**Matching a wanted estimated Vickers hardness within a set of crystals that contain carbon**

Target: an estimated Vickers hardness of 11.9 GPa, with a tolerance of 0.6 GPa. Candidates: 11 crystals that contain carbon. Each is calculated in turn with SevenNet-l3i5 in SevenNet 0.13.0. For each candidate, the formation energy from earlier calculations is listed here.

```
candidate     structure  formation energy (eV/atom)
Si2Ge3C           I-4m2                        0.37
SnC         zinc blende                        0.75
Si4SnC5             I-4                       −0.02
SiSnC2           P6_3mc                        0.41
Si2Ge3Sn2C         Cmm2                        0.24
SiC                 R3m                       −0.27
SiC         zinc blende                       −0.27
Si3GeC2            Imm2                        0.08
Si3Sn4C            P3m1                        0.46
Si4Ge3SnC2           Cm                        0.18
SiSn3C4           P-43m                        0.57
```

The choice is guided by earlier results for crystals that contain carbon, where a higher formation energy mostly went along with a lower estimated Vickers hardness.

The calculation for Si4SnC5, our first candidate, gives an estimated Vickers hardness of 18.6 GPa. The value is above the target. A higher formation energy is therefore sought, and SiSnC2 (0.41 eV/atom) is calculated next, giving 13.7 GPa. Following a straight line through the last two points, we look for a formation energy near 0.57 eV/atom. That leads to SiSn3C4 (0.57 eV/atom), with a result of 11.9 GPa. The value is within the tolerance, so the search ends with this crystal after three runs.